**Tuning the shortest interatomic distance of MgTe (zinc blende) through the biaxial strain in the plane normal to [001]**

To find the biaxial strain in the plane normal to [001] at which MgTe (zinc blende) has a shortest interatomic distance of 2.759 Å, within 0.001 Å, a series of LDA calculations was run in the unnamed code. Runs can be performed at -0.5, 0, +0.5 and +1 %, and at no settings in between.

A first calculation at 0 % returns 2.757 Å.

At this point the result is too low. It is known that stretching a crystal usually moves its atoms apart. This points the search toward +0.5 %, where the value is 2.760 Å. This is within the tolerance of the target, so the search ends here.